Which strain along [1-100] under uniaxial stress gives Mg3Zn3Cd2O8 (P3m1) a transverse strain of -0.46 %, within 0.10 %? Runs with PBE in GPAW 26.7.0 settle it. The search is limited to -3, -1.5, +1.5 and +3 %, as runs at other settings are not possible.

A run at -1.5 % yields 0.50 %.
+1.5 % comes next, because a crystal that is stretched in one direction usually shrinks across it and the value so far is too high. It gives -0.50 %.
Close enough to the target. Search finished after two runs.